The task is to find, among 11 crystals of space group P3m1, one with an effective hole mass of 0.92 mₑ ± 0.03 mₑ. The candidates are calculated one after another with PBE in VASP. The band gap of each candidate is known from earlier calculations and is listed below.

| candidate | band gap (eV) |
|---|---|
| Al2InAs3 | 0.64 |
| CaZn2HgS4 | 0.98 |
| GeSn2Te2Se | 0.38 |
| RbLiS2 | 1.21 |
| InAgPCl | 0.82 |
| B2PN | 0.44 |
| MgZn3Se4 | 1.34 |
| GdLuO3 | 3.22 |
| Cd3HgS4 | 0.52 |
| Zn3Cd5SeS7 | 0.67 |
| YAl2BN4 | 1.95 |

For crystals of space group P3m1, earlier results indicate that a larger band gap mostly goes with a larger effective hole mass. The search uses this relation. The search begins with InAgPCl, and the result is 0.20 mₑ. The last value is too low. Choosing a larger band gap leads to YAl2BN4, with a band gap of 1.95 eV, which gives 0.69 mₑ. Since the value falls short of the target, we turn to a crystal with a larger band gap, GdLuO3 (3.22 eV). Its result is 0.90 mₑ. After three runs, GdLuO3 is found to meet the target with 0.90 mₑ.